Finding the biaxial strain in the (110) plane that gives TiTaRu2 (P4/mmm) a chosen in-plane stress

The question here is at which biaxial strain in the (110) plane the in-plane stress of TiTaRu2 (P4/mmm) reaches 6.68 GPa, to within 0.70 GPa. We answer it with PBEsol calculations in GPAW 26.7.0. Any answer must be taken from the settings that can actually be run, which are -2, -1, +1 and +2 %.

A first calculation at −2 % yields −7.54 GPa.

So far the result is too low, and we know that more stretching needs more tensile stress. That points to +1 % as the next setting. It gives 3.35 GPa.

The linear estimate based on the last two results is about +1.9 %, so the next run is at +2 %, the nearest available setting. It gives 6.48 GPa.

The result lies within the tolerance, which ends the search after three runs.